We searched for the biaxial strain in the (001) plane that brought the volume per atom of ZrHfN2 (Pmmn) to 12.08 Å³, within 0.03 Å³, using PBE calculations performed with VASP. The grid of settings comprised -2, -1, 0, +1 and +2 % only.

The first run, at 0 %, gave 11.91 Å³. The value obtained so far was too low. Since stretching a crystal usually gives it more volume, the next run used +2 %, which gave 12.26 Å³. According to a linear estimate based on the last two runs, the target lay at about +1.0 %. The next run was therefore made at +1 %, giving 12.08 Å³. This agreed with the target of 12.08 Å³ within the tolerance, and no more runs were needed after three runs.